### Finding a crystal with a chosen formation energy among crystals of four elements

The formation energy should be -0.332 eV/atom, within 0.050 eV/atom. Candidates: 13 crystals of four elements, calculated in turn with PBEsol in Quantum ESPRESSO. From earlier calculations, the mean nearest-neighbour distance of each candidate is known:

```
candidate   structure  mean nearest-neighbour distance (Å)
NiPd2PtGe4         Pm                               2.4392
LiGa2AgO4        P3m1                               1.8872
Ba2CdHgO4      P4/mmm                               2.2238
NbVAg6O8           C2                               1.9345
Cu2HgSnS4       I-42m                               2.3359
TiTaSiGe         Pmm2                               2.5782
Zr2HfMoN4          Cm                               2.2301
CoHgPb2O4      P4/mmm                               2.1738
HfSiCN            R3m                               2.0750
YSc2AlN4        I-4m2                               2.1754
AlCd2AgTe4      I-42m                               2.6920
Al3NiCuRu        P4mm                               2.5222
LiMgPdSb        F-43m                               2.8028
```

The choice of candidates follows a trend seen earlier for crystals of four elements. Those with a larger mean nearest-neighbour distance mostly have a higher formation energy.

LiGa2AgO4 is calculated first and gives -1.422 eV/atom. Too low, so a crystal with a larger mean nearest-neighbour distance is next: Al3NiCuRu (mean nearest-neighbour distance 2.5222 Å). It gives -0.537 eV/atom. Drawing a straight line through the last two results gives about 2.6693 Å for the mean nearest-neighbour distance. Of those left, AlCd2AgTe4 (2.6920 Å) is nearest: -0.325 eV/atom. This crystal matches the target within the tolerance, which ends the search after three runs.